Biaxial strain in its plane required for a specified minimum optical phonon frequency in AlCl3 (single layer)

Objective: find the biaxial strain in its plane at which the minimum optical phonon frequency of AlCl3 (single layer) reaches 117.72 cm⁻¹, within 0.70 cm⁻¹. Method: r2SCAN calculations in GPAW 26.7.0. Runs are available only at the following settings: -2, -1, 0, +1 and +2 %.

Starting at -2 %, the calculation gives 120.95 cm⁻¹. First run at an extreme setting: value too high. Remaining settings are all on one side. Next run: -1 %, result 118.09 cm⁻¹. The target of 117.72 cm⁻¹ is met within tolerance, and the search stops here.